## Reaching a chosen mean nearest-neighbour distance in Ni3Pt3SiGe2 (Pm) by adjusting the biaxial strain in the (001) plane

The target is a mean nearest-neighbour distance of 2.3658 Å (within 0.0020 Å) for Ni3Pt3SiGe2 (Pm). Calculations with PET-OMat-S in UPET locate the required biaxial strain in the (001) plane. The accessible settings are limited to -4.5, -3, -1.5 and 0 %.

A first calculation at -4.5 % returns 2.3504 Å. The value so far is too low. Since stretching a crystal usually moves its atoms apart, the next run uses -3 % and gives 2.3650 Å. This lies within the tolerance of the target, so the search ends after two runs.